At which biaxial strain in the (001) plane does the mean nearest-neighbour distance of GaPN2O (Cm) come to 1.6728 Å, within 0.0010 Å? Calculations with SevenNet-0 in SevenNet answer this. The set of permitted settings is -3, -1.5, 0, +1.5 and +3 %. Runs outside this set are not possible.

The search starts at 0 %, which gives 1.6622 Å. The current value is too low. Since stretching a crystal usually moves its atoms apart, the next run uses +1.5 %. It gives 1.6675 Å. From a straight line through the two latest results, the target falls at roughly +3.0 %. The closest available setting is +3 %. It yields 1.6730 Å. This satisfies the tolerance, so no further runs are needed. Total: three runs.

For reference, the runs described above are tabulated here in chronological order.

| strain (%) | mean nearest-neighbour distance (Å) |
|---|---|
| 0 | 1.6622 |
| 1.5 | 1.6675 |
| 3 | 1.6730 |